The search covers 10 crystals of three elements. Sought: a formation energy of -0.4251 eV/atom within 0.1000 eV/atom, calculated with MS0 in VASP, one candidate per run.

Mean nearest-neighbour distance of each candidate, from earlier calculations:

| candidate | structure | mean nearest-neighbour distance (Å) |
|---|---|---|
| P2SeO2 | I4/mmm | 2.19 |
| V6CoRh | Pm-3 | 2.39 |
| LiScO2 | P6_3/mmc | 1.84 |
| Ti2N2O | Cmc2_1 | 1.85 |
| NiPd3Si8 | Pm-3m | 2.40 |
| MgZn2S3 | R3m | 2.36 |
| TiGeO4 | I-4m2 | 1.89 |
| Al2CoCu | Cmme | 2.48 |
| YGaO3 | R-3c | 2.02 |
| TiVGe | P4/nmm | 2.56 |

Among crystals of three elements, those with a larger mean nearest-neighbour distance have mostly had a higher formation energy in earlier results. The choice follows this trend.

First candidate: LiScO2, with a formation energy of -3.0778 eV/atom.

Being below the target, this result points to a crystal with a larger mean nearest-neighbour distance. Al2CoCu, whose mean nearest-neighbour distance is 2.48 Å, gives -0.4253 eV/atom.

The target was -0.4251 eV/atom, and this crystal meets it. Search stopped after two runs.